The aim is to identify which of 15 crystals that contain barium has a Debye temperature of 134.6 K within 9.0 K. Candidates are calculated one after another with PET-OMat-S+D3(BJ) in UPET 0.3.1.

For all candidates, the mean atomic mass is available in advance, as listed below.

```
candidate	structure	mean atomic mass (u)
BaS	rock salt	85
BaTe	rock salt	132
BaSe	rock salt	108
BaCa2AsP	P4mm	65
BaSe3	P4/mbm	94
Ba3SrS6	Imm2	69
BaSe3	C2/m	94
KBaI3	R-3	111
BaSbBr	Fdd2	113
BaNb2P2O11	R-3m	35
KBaI3	Pnma	111
BaCl2	P-62m	69
BaO	rock salt	77
BaSe3	Cmcm	94
Ba6GeO8	Fm-3m	68
```

Candidates are selected using a trend found in earlier results for crystals that contain barium: those with a higher mean atomic mass mostly have a lower Debye temperature.

For BaCa2AsP, the first candidate, the calculated Debye temperature is 167.4 K. This result is above the target, so a crystal with a higher mean atomic mass is taken next: BaO, whose mean atomic mass is 77 u. It gives 305.6 K. The calculation of BaO does not follow the rule of thumb, as the result moved away from the target. Other factors besides the mean atomic mass are thus involved, and the search continues. A higher mean atomic mass is sought in the next candidate because the last result lies above the target. This leads to BaSbBr, with 113 u, which gives 139.0 K. This is within the tolerance around the target of 134.6 K, so this crystal is the one sought. The search is ended after three runs.